We search 16 films with (100) faces for one with a work function of 5.335 eV, within 0.080 eV, and calculate the work function with PBEsol in GPAW 26.7.0 for one candidate at a time.

The candidates and their mean nearest-neighbour distances, known from earlier calculations, appear in the table.

```
candidate       crystal structure                     film  mean nearest-neighbour distance (Å)
WP2(100)                   Cmc2_1                    9.5 Å                                 2.27
TiTa2W3(100)                    –  10 Å, Ti at the surface                                 2.69
FeB2(100)                    Pnma                    7.2 Å                                 1.79
VMnO4(100)                   Cmmm                    9.4 Å                                 1.84
SrSnP(100)                 P4/nmm                    8.6 Å                                 2.62
Ba3Al2Si2(100)               Immm                    8.5 Å                                 2.86
Ti2Cu(100)                 I4/mmm                    5.8 Å                                 2.67
Y3Au2(100)                 P4/mbm                   12.1 Å                                 2.91
CeNi2Ge2(100)              I4/mmm                    6.1 Å                                 2.44
LiZr(100)                  P4/nmm                    4.5 Å                                 2.95
GaSb(100)                   I-4m2                   16.3 Å                                 2.80
Mn2As(100)                 P4/nmm                    7.1 Å                                 2.42
HfNi2Si2(100)              I4/mmm                    7.4 Å                                 2.34
GaMoAs(100)                  I4mm                    4.9 Å                                 2.52
NbNi3(100)                   Pmmn                    8.4 Å                                 2.49
YNi2B2C(100)               I4/mmm                    5.3 Å                                 1.82
```

The search relies on earlier results for films with (100) faces, in which a larger mean nearest-neighbour distance mostly comes with a smaller work function.

Our first calculation, for YNi2B2C(100), yields a work function of 4.157 eV. Too low. We therefore turn to FeB2(100), whose mean nearest-neighbour distance is smaller at 1.79 Å, and obtain 5.352 eV. This crystal is the one the search looks for, so it ends here.